Search over 10 crystals of space group C2 that contain arsenic for a maximum zone-centre phonon frequency without LO shift of 367.62 cm⁻¹ within 8.00 cm⁻¹. Method: PET-OMAD-S in UPET, one candidate per run.

Volume per atom for each candidate, from earlier calculations:

| candidate | volume per atom (Å³) |
|---|---|
| In7As2P5 | 26.175 |
| Zn4SiPb3As8 | 24.983 |
| Pb3As2O8 | 15.336 |
| Nb3AsP2 | 16.116 |
| AlIn4As3P2 | 25.872 |
| Ta2Nb2AsN3 | 12.507 |
| Nb6As5P | 16.936 |
| Ta2Nb2Bi3As | 21.093 |
| AlIn3Sb2As2 | 29.753 |
| Zn4SiSn3As8 | 24.134 |

In earlier results for crystals of space group C2 that contain arsenic, volumes per atom and maximum zone-centre phonon frequencies without LO shift mostly move in opposite directions, a larger volume per atom going with a lower maximum zone-centre phonon frequency without LO shift. This guides the choice.

1. First: Pb3As2O8, giving 789.52 cm⁻¹.
2. Above the target, so a larger volume per atom is needed: AlIn3Sb2As2, at 29.753 Å³, gives 325.10 cm⁻¹.
3. Below the target, so a smaller volume per atom is needed: In7As2P5, at 26.175 Å³, gives 331.21 cm⁻¹.
4. The result is too low. Zn4SiPb3As8, with the smaller volume per atom of 24.983 Å³, follows and gives 365.45 cm⁻¹.

This matches 367.62 cm⁻¹ within the tolerance, so this crystal is the one looked for.